Screening crystals that contain hafnium for a target formation energy

Among 14 crystals that contain hafnium, a crystal is sought whose formation energy equals −1.00 eV/atom to within 0.10 eV/atom. Candidates are calculated one after the other with r2SCAN+rVV10 in VASP 6.6.1.

The mean atomic mass of each candidate is already known and is listed below.

```json
[
  {"candidate": "HfCo2Si2", "structure": "I4/mmm", "mean atomic mass (u)": 71},
  {"candidate": "HfPtS4", "structure": "P3m1", "mean atomic mass (u)": 84},
  {"candidate": "HfPt2SnSe8", "structure": "P2/m", "mean atomic mass (u)": 110},
  {"candidate": "HfTiSiGe", "structure": "Pmmm", "mean atomic mass (u)": 82},
  {"candidate": "HfSnSe", "structure": "P4/nmm", "mean atomic mass (u)": 125},
  {"candidate": "Hf3TiO8", "structure": "P-4m2", "mean atomic mass (u)": 59},
  {"candidate": "HfMoN2", "structure": "Pmm2", "mean atomic mass (u)": 76},
  {"candidate": "HfPt2SnTe8", "structure": "P2/m", "mean atomic mass (u)": 142},
  {"candidate": "HfSe2", "structure": "P6_3/mmc", "mean atomic mass (u)": 112},
  {"candidate": "ZrHfGe2O8", "structure": "I-4m2", "mean atomic mass (u)": 45},
  {"candidate": "HfWSeS3", "structure": "P3m1", "mean atomic mass (u)": 90},
  {"candidate": "HfSnO3", "structure": "R-3", "mean atomic mass (u)": 69},
  {"candidate": "Ce2HfO6", "structure": "P-3m1", "mean atomic mass (u)": 62},
  {"candidate": "HfTi2Si2", "structure": "I4/mmm", "mean atomic mass (u)": 66}
]
```

Within crystals that contain hafnium, earlier results show a higher formation energy mostly accompanying a higher mean atomic mass, which guides the selection.

The first candidate is HfSnO3, whose formation energy comes out as −2.85 eV/atom. The result lies below the target. Moving to a higher mean atomic mass, the next candidate is HfSe2, at 112 u, and it gives −1.35 eV/atom. A straight line through the last two results puts the target at a mean atomic mass of about 122 u. Of the remaining candidates, HfSnSe comes nearest (125 u), and it gives −0.81 eV/atom. The search ends here without a match. Taken together with the guiding rule, the results so far place the mean atomic mass of the wanted crystal between 112 u and 125 u, yet none of the untried candidates falls in this interval. The closest result, obtained after three runs, was that of HfSnSe, at −0.81 eV/atom.